Calculations with PBEsol in the unnamed code were made one candidate at a time to find which of 11 crystals of two elements had a density of 18.4 g/cm³, with a tolerance of 0.3 g/cm³.

Already known for all candidates was the mean atomic mass, as shown in the following table.

<table>
<tr><th>candidate</th><th>structure</th><th>mean atomic mass (u)</th></tr>
<tr><td>NiS</td><td>NiAs type</td><td>45.38</td></tr>
<tr><td>TaW3</td><td>P4_2/mmc</td><td>183.12</td></tr>
<tr><td>Al4Pd</td><td>Ccce</td><td>42.87</td></tr>
<tr><td>TiTa</td><td>CsCl type</td><td>114.41</td></tr>
<tr><td>HfFe2</td><td>cubic Laves</td><td>96.73</td></tr>
<tr><td>SiO2</td><td>Pa-3</td><td>20.03</td></tr>
<tr><td>Nb2P3</td><td>P-6m2</td><td>55.75</td></tr>
<tr><td>FeCu</td><td>R-3m</td><td>59.70</td></tr>
<tr><td>BaIn2</td><td>P4/nmm</td><td>122.32</td></tr>
<tr><td>FeCu3</td><td>Cu3Au type</td><td>61.62</td></tr>
<tr><td>Zr3O</td><td>R-3c</td><td>72.42</td></tr>
</table>

Previous results had indicated that, among crystals of two elements, a higher mean atomic mass usually meant a higher density, and candidates were chosen with this in view.

A first calculation, for Al4Pd, gave a density of 4.1 g/cm³. Too low a value led to TaW3, whose mean atomic mass of 183.12 u was higher. The calculation gave 18.6 g/cm³. The crystal TaW3 met the target with 18.6 g/cm³, after two runs.